# Finding the strain along [110] under uniaxial stress that gives TiO2 (I4_1/amd) a target mean nearest-neighbour distance

Using PBEsol in Quantum ESPRESSO 7.5, we looked for the strain along [110] under uniaxial stress at which the mean nearest-neighbour distance of TiO2 (I4_1/amd) equals 1.934 Å to within 0.001 Å. The settings open to us are -2, -1, 0, +1 and +2 %, and no runs are possible in between.

A first run at 0 % comes out at 1.926 Å.

Our current value is too low. Physics points the way here: stretching a crystal usually moves its atoms apart. Following that, we moved to +2 % and obtained 1.934 Å. That is close enough to the target of 1.934 Å, and no further runs are needed.